**Finding the thickness of a film with (111) faces at which K2S (antifluorite) reaches a target minimum direct gap**

The aim of this numerical experiment is to find the thickness of a film with (111) faces at which the minimum direct gap of K2S (antifluorite) reaches 2.86 eV, within 0.01 eV, using HSEsol calculations in VASP. The geometries entering the calculations had been obtained earlier by relaxation with r2SCAN. Only the settings 4.3, 8.6, 12.9 and 17.2 Å are admissible in the runs, which means that the search proceeds over these values alone.

At 17.2 Å, the starting point of the search, the result is 3.05 eV.
With the first run placed at the outermost setting and its result above the target, every remaining candidate lies on one side. The next step is 12.9 Å, and it gives 3.02 eV.
The change moved the value toward the target without reaching it. The next run is therefore made further on, at 4.3 Å, and yields 2.87 eV.
Since this falls inside the tolerance, the search ends, after three runs in total.

All calculations made in the course of this search appear in the table below, in the order in which they were run.

```
thickness (Å)  minimum direct gap (eV)
17.2                              3.05
12.9                              3.02
4.3                               2.87
```